## Tuning the density of K3TaO8 (I-42m) by biaxial strain in the (001) plane

At which biaxial strain in the (001) plane does the density of K3TaO8 (I-42m) come to 3.90 g/cm³? The tolerance is 0.01 g/cm³. Runs are done with PET-OMAD-S in UPET. Calculations can be done for -1.6, -0.8, 0, +0.8 and +1.6 % and for no other settings.

First setting 0 %. The value comes out as 3.94 g/cm³. The result is too high. From physics, stretching a crystal usually lowers its density. That points to +1.6 % as the next setting. +1.6 % gives 3.85 g/cm³. A straight line through the last two runs reaches the target at about +0.71 %. The nearest available setting is +0.8 %. It gives 3.90 g/cm³. This lies within the tolerance. The search ends.